The question is at which biaxial strain in the (0001) plane the strain normal to the plane of Ga6AsP2N3 (P3m1) reaches 1.37 %, within 0.10 %. I answer it with PBEsol calculations in VASP. The settings open to me are -2.4, -1.2, +1.2 and +2.4 %. Nothing in between can be run.

The first run, at +2.4 %, gives −1.21 %. Status: the value is too low. From physics, a crystal that is stretched in a plane usually gets thinner across it. I therefore ran −1.2 % next, which returned 0.64 %. A straight line through the last two runs reaches the target at about −2.6 %. The nearest available setting is −2.4 %, which gives 1.31 %. This is close enough to the target of 1.37 %, and the search ends after three runs.